### Determination of the strain along [100] under uniaxial stress at which W2Mo2Te5S3 (Pm) attains a specified effective hole mass

A value of the strain along [100] under uniaxial stress is sought for which W2Mo2Te5S3 (Pm) has an effective hole mass of 2.65 mₑ, within 0.04 mₑ. The effective hole mass is calculated with LDA using VASP 6.6.1. The calculations were performed on structures previously relaxed at the r2SCAN+D3(BJ) level. No settings other than -1.5, -0.75, 0, +0.75 and +1.5 % are available for runs.

The initial run is carried out at +0.75 % and gives 2.00 mₑ.

This is too low. Since one run does not show which direction to take, a second run is made at +1.5 %, giving 1.85 mₑ.

The direction was wrong, and the setting is therefore moved to the other side, to −0.75 %. This gives 2.37 mₑ.

From a straight line through the two latest points, the target is expected at about −1.96 %. A run at −1.5 %, the nearest possible setting, gives 2.63 mₑ.

The tolerance is met, and no further runs are needed. In all, four runs were made.